**Searching crystals with the wurtzite structure for a target minimum direct gap**

Here 11 crystals with the wurtzite structure are searched for a minimum direct gap of 2.81 eV, within 0.10 eV, with one candidate at a time calculated by TM in VASP. The mean nearest-neighbour distance of each candidate is known from earlier calculations and is listed below.

\begin{tabular}{lr}
\hline
candidate & mean nearest-neighbour distance (Å) \\
\hline
GaN & 1.9515 \\
MgTe & 2.7810 \\
BP & 1.9479 \\
AlN & 1.8874 \\
MgO & 1.9721 \\
SiC & 1.8782 \\
ZnS & 2.3264 \\
BeO & 1.6460 \\
MgS & 2.4382 \\
AlSb & 2.6576 \\
BSb & 2.2509 \\
\hline
\end{tabular}

The choice is guided by earlier results for crystals with the wurtzite structure: in these, a larger mean nearest-neighbour distance mostly comes with a smaller minimum direct gap. For GaN, the first candidate, the result is 1.88 eV. That is too low, so a crystal with a smaller mean nearest-neighbour distance comes next: SiC, whose mean nearest-neighbour distance is 1.8782 Å. It gives 3.96 eV. Linear estimation from the last two results suggests a mean nearest-neighbour distance of about 1.9187 Å. Nearest among those left is BP, with 1.9479 Å, which gives 2.78 eV. Since this is within the tolerance of the target value, this crystal is the one that was looked for, found after three runs.